We searched 9 lead-doped crystals for a maximum gap near the Fermi level of 1.64 eV (tolerance 0.01 eV), calculating one candidate after another with rev-vdW-DF2 in Quantum ESPRESSO 7.5.

Previous calculations provide the change in volume per atom for every candidate, listed below.

| candidate | crystal structure | defect | change in volume (%) |
|---|---|---|---|
| YGe2SbTe5 | P3m1 | Pb-doped, cell of 36 atoms | 0.667 |
| GeSb2Te4 | R3m | Pb-doped, cell of 28 atoms | 0.090 |
| GeSb2S4 | R3m | Pb-doped, cell of 28 atoms | -0.162 |
| GeBiSbSe4 | R3m | Pb-doped, cell of 28 atoms | -0.736 |
| Sb2Te2Se | R3m | Pb-doped, cell of 35 atoms | 0.482 |
| GeSb2Te2S2 | R3m | Pb-doped, cell of 28 atoms | 0.262 |
| Ge2Sb2Te5 | P-3m1 | Pb-doped, cell of 36 atoms | -0.233 |
| GeBiSbS4 | R3m | Pb-doped, cell of 28 atoms | 0.554 |
| BiIO | P4/nmm | Pb-doped, cell of 24 atoms | 2.080 |

Among earlier results for lead-doped crystals, those with a larger change in volume per atom mostly have a larger maximum gap near the Fermi level, which guides the choice here.

1. Starting with Pb-doped GeSb2Te4, we obtain 0.20 eV.
2. The result is below the target, so we moved to Pb-doped BiIO, whose change in volume per atom is larger at 2.080 %. It gives 1.65 eV.

This is the crystal sought, so the search ends here.